## Mean nearest-neighbour distance among crystals of space group Cmmm

The question considered here is which of 9 crystals of space group Cmmm has a mean nearest-neighbour distance of 2.62 Å, within 0.02 Å. The mean nearest-neighbour distance is calculated for one candidate at a time with MACE-MPA-0 in MACE.

Known in advance for all candidates is the mean atomic mass, as listed here:

\begin{tabular}{lr}
\hline
candidate & mean atomic mass (u) \\
\hline
BaSr2Ta3O9 & 66.63 \\
Hf3NbO8 & 63.03 \\
Ga3Pt5 & 148.07 \\
YWO4 & 56.12 \\
CeNi4Ge & 74.59 \\
SiTeO4 & 36.61 \\
HfNb3S4O4 & 54.12 \\
CoW5 & 163.02 \\
Hf2Mo2CN & 95.82 \\
\hline
\end{tabular}

Earlier results for crystals of space group Cmmm show that those with a higher mean atomic mass mostly have a larger mean nearest-neighbour distance. This guides the choice of candidates.

SiTeO4 is calculated first and gives 1.87 Å. As the result falls short of the target, the next candidate should have a higher mean atomic mass. CoW5, with 163.02 u, gives 2.67 Å. The last two results, joined by a straight line, suggest a mean atomic mass of about 155.12 u. Among the candidates not yet calculated, Ga3Pt5 (148.07 u) is closest. It gives 2.62 Å. Its value lies within the tolerance, and this crystal is accordingly the one that was sought. The search required three runs.